# Screening crystals of three elements for a given band gap

We look for a band gap of 2.52 eV, within 0.10 eV, among 12 crystals of three elements. Each candidate is calculated in turn with HLE16 in VASP 6.6.1. Before these calculations, the structures had been relaxed with r2SCAN+D3(BJ). We already have the mean atomic mass for all candidates, as listed here.

```
candidate	mean atomic mass (u)
AlH2N (P3m1)	10.75
AlIn7Se8 (Cm)	91.41
InH2N (P3m1)	32.71
AsPTe3 (P2/m)	97.74
H8C13S (P2/c)	8.92
TeH8C13 (P2/c)	13.26
AlIn7S8 (Cm)	67.95
Bi2SeO5 (Aem2)	72.12
GaH2N (P3m1)	21.44
H8C13O (P2/c)	8.19
AlIn7Te8 (Cm)	115.72
H8SeC13 (P2/c)	11.05
```

The choice is guided by a trend seen earlier for crystals of three elements. Those with a higher mean atomic mass mostly show a smaller band gap.

The search begins with TeH8C13, whose band gap is 2.32 eV. Too low, so a lower mean atomic mass is wanted next. H8C13O, with 8.19 u, gives 2.76 eV. Since the value lies above the target, we take H8SeC13, whose mean atomic mass is higher at 11.05 u. Its result is 2.50 eV. This crystal is the one that was looked for, so the search stops here.